At which biaxial strain in the (110) plane does ReWO6 (P4/mmm) have an in-plane stress of -7.535 GPa, to within 1.000 GPa? We address this with PBE calculations in VASP 6.6.1. Runs were possible only at the settings -3, -1.5, +1.5 and +3 %.

Run one is at +1.5 %, with a result of 6.082 GPa. The value obtained so far is too high. Since more stretching needs more tensile stress, the search moves to -3 %. This run gives -14.637 GPa. The last two runs suggest, on a straight line, a setting of about -1.5 %. The closest available choice is -1.5 %, which gives -6.860 GPa. This is close enough to the target value of -7.535 GPa. The search therefore ends.